Which of 14 films that contain aluminium has an electron affinity of 3.529 eV, within 0.040 eV? To answer this, we run r2SCAN calculations in VASP, one candidate at a time. The crystal structures come from an earlier relaxation with PBE. Earlier calculations supply the band gap for all candidates, and I list them here.

```
candidate,crystal structure,film,band gap (eV)
Li3Al2GaO6(10-10),P31m,4.6 Å,2.777
AlIn2P3(10-10),P-3m1,6.6 Å,0.310
Al4InSb5(11-20),R3m,6.7 Å,0.295
GaAlSb2(11-20),P3m1,6.6 Å,0.662
AlCuS2(110),I-42d,9.4 Å,1.723
Al4InAs2P3(010),Cm,8.0 Å,1.639
AlIn4As3P2(11-20),R3m,6.4 Å,0.854
ScAlN2(10-10),R-3m,5.3 Å,0.979
Al3Ga2As5(100),–,"8 Å, As at the surface",1.470
Al3GaPN3(11-20),P3m1,8.3 Å,0.963
AlIn2As3(11-20),P3m1,8.5 Å,1.410
AlPO4(001),P2_1,9.0 Å,4.314
AlIn2SbAs2(11-20),P3m1,8.7 Å,1.271
Al2O3(0001),R-3c,8.8 Å,5.490
```

Earlier results for films that contain aluminium show that those with a larger band gap mostly have a smaller electron affinity. I use this to guide the choice.

We start with AlIn2P3(10-10), whose electron affinity comes out at 4.166 eV. Since the last value is too high, the next candidate is Al3Ga2As5(100), with a larger band gap of 1.470 eV. We obtain 4.022 eV. A straight line through the last two results places the target at a band gap of about 5.441 eV. Of the remaining candidates, Al2O3(0001) comes closest (5.490 eV), and it gives 1.397 eV. Drawing a straight line through the last two points, we find the target at a band gap of roughly 2.225 eV. We choose AlCuS2(110), whose band gap of 1.723 eV lies closest, and obtain 3.970 eV. We fit a straight line to the last two results and obtain a band gap of about 2.369 eV for the target. The closest remaining candidate, Li3Al2GaO6(10-10) with 2.777 eV, gives 3.510 eV. The search stops here, after five runs, because this crystal meets the target closely enough.